**Search for a target band gap among crystals that contain arsenic**

This section identifies which of 13 crystals that contain arsenic has a band gap of 2.135 eV, within 0.050 eV. The band gap is calculated for one candidate at a time with G0W0@PBE in VASP 6.6.1. Before these calculations, the structures had been relaxed using PBE.

For each candidate, the mean atomic mass is available in advance:

| candidate | mean atomic mass (u) |
|---|---|
| Sn3As4 (P-43m) | 93.7 |
| PbAs2O6 (P-31m) | 50.3 |
| AlGaInAs3 (Imm2) | 72.7 |
| Ga2BAsN4 (Pm) | 35.2 |
| Al4AsP3 (Amm2) | 34.5 |
| Ga3AlAs4 (P-4m2) | 67.0 |
| LiAsSe2 (Cc) | 60.0 |
| AlGaIn2As2P2 (Pmm2) | 67.3 |
| Al3As2P (I-4m2) | 43.6 |
| AlGaAsP (R3m) | 50.7 |
| Ga6As5P (Cm) | 68.7 |
| Al5GaSb2As3P (Pm) | 58.7 |
| Al4SbAs3 (R3m) | 56.8 |

Earlier results for crystals that contain arsenic show that those with a higher mean atomic mass mostly have a smaller band gap. This trend guides the choice of candidates. LiAsSe2 is taken first and gives 1.083 eV. A result below the target calls for a crystal with a lower mean atomic mass. The next candidate, Al3As2P (43.6 u), gives 2.131 eV. With its result inside the tolerance, this crystal is the one sought, and no further candidates are examined.